Determination of the biaxial strain in the (100) plane at which ZnCdO2 (P4/mmm) attains a prescribed density

For ZnCdO2 (P4/mmm), the biaxial strain in the (100) plane is sought at which the density amounts to 7.241 g/cm³, with a tolerance of 0.010 g/cm³. Calculations with rev-vdW-DF2+U in VASP 6.6.1 serve to find it. The settings open to calculation are restricted to 0, +1.2, +2.4 and +3.6 %.

A value of 7.535 g/cm³ results from the first run, at 0 %. The value obtained so far is too high. Since stretching a crystal usually lowers its density, the next run is made at +2.4 %, which gives 7.343 g/cm³. A straight line drawn through the last two points meets the target at about +3.7 %. The next run is carried out at the nearest available setting, +3.6 %, with the result 7.242 g/cm³. Since this falls within the tolerance, the search is complete, three runs having been made.